Task: among 13 crystals of space group P3m1 that contain phosphorus, find one with a minimum direct gap of 1.923 eV, within 0.100 eV. The minimum direct gap is calculated one candidate at a time with TASK in VASP. Before these calculations, all structures had been relaxed with r2SCAN. Candidates with their known mean atomic mass:

| candidate | mean atomic mass (u) |
|---|---|
| AlIn2SbP2 | 73.39 |
| AlIn2AsP2 | 65.58 |
| AlIn5As3P3 | 76.56 |
| In6As5P | 91.21 |
| AlIn5As2P4 | 72.90 |
| AlGa2InP4 | 50.64 |
| Ga3InAs2P2 | 66.97 |
| Al6As5P | 47.29 |
| AlGa2P3 | 43.23 |
| Al5GaP6 | 32.54 |
| Ga2InAs2P | 72.51 |
| GaB2P3 | 30.71 |
| AlGa5As2P4 | 54.11 |

For crystals of space group P3m1 that contain phosphorus, a higher mean atomic mass has mostly come with a smaller minimum direct gap in earlier results, and the choice uses this.

1. First up: AlIn5As2P4. Result: 0.782 eV.
2. To bring the value up, the next candidate has a lower mean atomic mass: AlGa2InP4 (50.64 u). It returns 1.946 eV.

The search ends here, after two runs. This crystal is the one sought.